Selection of a crystal from crystals that contain tungsten by its formation energy

Using PBEsol in VASP, we compute the formation energy of 10 crystals that contain tungsten one by one until a candidate reaches -1.49 eV/atom within 0.04 eV/atom. For every candidate, the mean atomic mass is already known and appears in the table below.

| candidate | structure | mean atomic mass (u) |
|---|---|---|
| NiPtW2 | Pmm2 | 155 |
| Ta4WN5 | P-6m2 | 98 |
| WMoGe2 | P2_1 | 106 |
| Ta2WN3 | R32 | 98 |
| Nb3W5 | Im-3m | 150 |
| Ta2NbCo12W | I4/mmm | 84 |
| TiTa2Co8W | P3m1 | 89 |
| Zr2Ti2NbWN6 | P3m1 | 53 |
| W4Mo3N7 | P3m1 | 80 |
| TiCuIrW | P4mm | 122 |

For crystals that contain tungsten, a higher mean atomic mass mostly goes with a higher formation energy in earlier results. We use this trend to choose the next candidate. We start with Ta2WN3 and obtain a formation energy of -1.02 eV/atom. This is too high, so we turn to a crystal with a lower mean atomic mass: W4Mo3N7, with a mean atomic mass of 80 u, gives -0.41 eV/atom. Contrary to the rule of thumb, W4Mo3N7 takes the value further from the target. The mean atomic mass evidently does not decide the outcome alone, and the search goes on. Since the result is too high, the next candidate has a lower mean atomic mass. Zr2Ti2NbWN6 (53 u) gives -1.50 eV/atom. The crystal thus meets the target of -1.49 eV/atom, and no further candidate is needed.